Among 15 crystals of space group R-3m that contain germanium, the crystal with a volume per atom of 29.96 Å³, within 0.50 Å³, was searched for by calculating candidates individually with PBE in the unnamed plane-wave code.

Below, the candidates are listed together with their previously known mean atomic mass.

| candidate | mean atomic mass (u) |
|---|---|
| Ge2SbO3 | 53 |
| Ge7I | 79 |
| SiGe7 | 67 |
| MgGe2 | 57 |
| SiGe3 | 61 |
| Ge2P | 59 |
| GeSn2Te4 | 117 |
| Ge3Se2 | 75 |
| KGe2 | 61 |
| CsLaGe | 115 |
| Ge5As | 73 |
| TiGe | 60 |
| BaGe3F2 | 66 |
| GeSnTe2 | 112 |
| GeSb2Te4 | 118 |

Among crystals of space group R-3m that contain germanium, earlier results show that a higher mean atomic mass generally goes with a larger volume per atom. This trend guided the choice of candidates.

The initial candidate was TiGe, whose volume per atom came out at 16.44 Å³. The result lies below the target. The next candidate, CsLaGe, has a higher mean atomic mass (115 u) and gave 45.78 Å³. Joining the last two results by a straight line gives a mean atomic mass of approximately 85 u for the target. The candidate nearest to this, Ge7I (79 u), returned 25.84 Å³. To raise the value, a candidate with a higher mean atomic mass was selected. GeSnTe2, with 112 u, gave 29.97 Å³. As the value lies within the tolerance, this is the crystal sought, found after four runs.